## Searching crystals with the rock-salt structure for a given cohesive energy

Target: cohesive energy equal to 1.259 eV/atom within 0.090 eV/atom, among 10 crystals with the rock-salt structure. Method Hartree-Fock, code VASP, one candidate per run. Before these calculations, all crystal structures were relaxed with AFQMC.

Mean atomic mass is available for all candidates beforehand:

```
candidate  mean atomic mass (u)
BeO                          13
SrO                          52
MgSe                         52
MgS                          28
PbS                         120
PbTe                        167
BaO                          77
MgO                          20
CaO                          28
CdS                          72
```

The choice is guided by earlier results for crystals with the rock-salt structure, where a higher mean atomic mass mostly came with a lower cohesive energy.

The first run, for MgS, gives 2.760 eV/atom. Too high. Moving to a higher mean atomic mass, I ran PbS (mean atomic mass 120 u) and got 1.701 eV/atom. From a straight-line estimate the target should lie at a mean atomic mass of about 158 u. Next is PbTe (167 u), giving 1.290 eV/atom. This crystal meets the target within the tolerance. Total: three runs.